**Screening crystals of space group I-4 by minimum optical phonon frequency**

I searched 11 crystals of space group I-4 for a minimum optical phonon frequency of 39 cm⁻¹, allowing 3 cm⁻¹. The calculations were made with SevenNet-l3i5+D3(BJ) in SevenNet, one candidate after another.

As a starting point, here are the volumes per atom of the candidates from earlier calculations.

| candidate | volume per atom (Å³) |
|---|---|
| TlCu2BSe4 | 20.945 |
| GaNO4 | 11.128 |
| Zn4SiGeO8 | 11.951 |
| LaScNb2O8 | 12.632 |
| HfGe5N8 | 12.089 |
| GaCu2BSe4 | 19.075 |
| GaIn4P5 | 24.372 |
| GaIn4Sb5 | 33.651 |
| AlCu2BSe4 | 18.982 |
| InCu2BSe4 | 20.459 |
| GaIn4N5 | 14.864 |

For crystals of space group I-4, earlier results indicate that the minimum optical phonon frequency is mostly lower where the volume per atom is larger. The choice of candidates followed this.

I began with LaScNb2O8, whose minimum optical phonon frequency came out as 91 cm⁻¹. The result being too high, the next candidate was TlCu2BSe4, which has a larger volume per atom (20.945 Å³). It gave 44 cm⁻¹. This value is too high. A larger volume per atom was called for, so I chose GaIn4P5, at 24.372 Å³, which gave 79 cm⁻¹. This went against the rule of thumb: with GaIn4P5, the value moved further from the target. Evidently the volume per atom is not the only factor, and I continued. As the value was too high, I moved to GaIn4Sb5, whose volume per atom of 33.651 Å³ is larger. It gave 38 cm⁻¹. This is the crystal I was looking for, so the search ends here.